# Biaxial strain in the (0001) plane as a handle on the density of Al4InN5 (R-3m)

At which biaxial strain in the (0001) plane does the density of Al4InN5 (R-3m) come to 5.34 g/cm³, within 0.01 g/cm³? Calculations with SevenNet-l3i5 in SevenNet answer this. You may choose from -2.25, -1.5, -0.75 and 0 %, and no other settings are possible.

At 0 %, the first run gives 5.22 g/cm³.

So far the result is too low, and it is known that stretching a crystal usually lowers its density. The search therefore continues with −1.5 % and obtains 5.34 g/cm³. The target of 5.34 g/cm³ is now met within the tolerance, and the search is complete.